Objective: find the pressure at which the Fermi velocity of TaAl2Ni (I4/mmm) reaches 2.70 ×10⁵ m/s within 0.01 ×10⁵ m/s. Each run is a PBE calculation in FLEUR. Prior to these calculations, all structures were relaxed with PBEsol. Runs are available only at the following settings: 0, 1.5, 3, 4.5 and 6 GPa.

The initial calculation at 0 GPa yields 2.66 ×10⁵ m/s.

The first run used a setting at one end of the available range and gave a value below the target. Only settings on one side remain. The next run uses 1.5 GPa and gives 2.70 ×10⁵ m/s.

The result agrees with the target of 2.70 ×10⁵ m/s within the tolerance. The search is complete after two runs.